## A crystal with a target density among crystals that contain copper

The aim is to find which of 8 crystals that contain copper has a density of 8.634 g/cm³, within 0.200 g/cm³. The density is calculated for one candidate at a time, with SevenNet-0 in SevenNet.

The mean atomic mass of each candidate is already known and listed below.

<table>
<tr><th>candidate</th><th>mean atomic mass (u)</th></tr>
<tr><td>Ta3Cu5 (P-6m2)</td><td>107.57</td></tr>
<tr><td>Al5Cu4Ag3 (Cmm2)</td><td>59.39</td></tr>
<tr><td>InCuO2 (R-3m)</td><td>52.59</td></tr>
<tr><td>Fe8Ni3Cu (P-3m1)</td><td>57.20</td></tr>
<tr><td>Cu2ICl (P3m1)</td><td>72.36</td></tr>
<tr><td>RbMgCuF4 (P4/mmm)</td><td>35.62</td></tr>
<tr><td>MgZnCu2O4 (P3m1)</td><td>35.10</td></tr>
<tr><td>BeCu3O4 (P-43m)</td><td>32.96</td></tr>
</table>

Among crystals that contain copper, a higher mean atomic mass mostly goes with a higher density, as earlier results show. The search uses this to choose the next candidate.

The first calculation is for RbMgCuF4. It yields a density of 3.547 g/cm³. Since the result is too low, Cu2ICl is chosen next for its higher mean atomic mass of 72.36 u. It yields 5.068 g/cm³. A result that is too low calls for a higher mean atomic mass. The candidate Ta3Cu5 has 107.57 u. It yields 12.201 g/cm³. The search closes here without a result. The rule that guided it, applied to the values obtained, calls for a mean atomic mass from 72.36 u to 107.57 u. No untried candidate lies in that range. Of the crystals computed, Cu2ICl came closest, with 5.068 g/cm³.